We seek the pressure for which the volume per atom of TaAlRu2 (Heusler) equals 13.974 Å³ within 0.040 Å³. The calculations are done with PBE using Quantum ESPRESSO. Runs were possible only at the settings 0, 5, 10 and 15 GPa.

Run one is at 5 GPa, with a result of 14.468 Å³. The result so far is too high. It is known that pressure lowers the volume per atom. The next run therefore uses 10 GPa. It gives 14.207 Å³. A straight line through the last two runs reaches the target at about 14.5 GPa. The nearest available setting is 15 GPa. It gives 13.968 Å³. This value meets the target of 13.974 Å³ within the tolerance. The search is complete.

All runs are collected in the following table. They appear in the order in which they were carried out.

\begin{tabular}{lr}
\hline
pressure (GPa) & volume per atom (Å³) \\
\hline
5 & 14.468 \\
10 & 14.207 \\
15 & 13.968 \\
\hline
\end{tabular}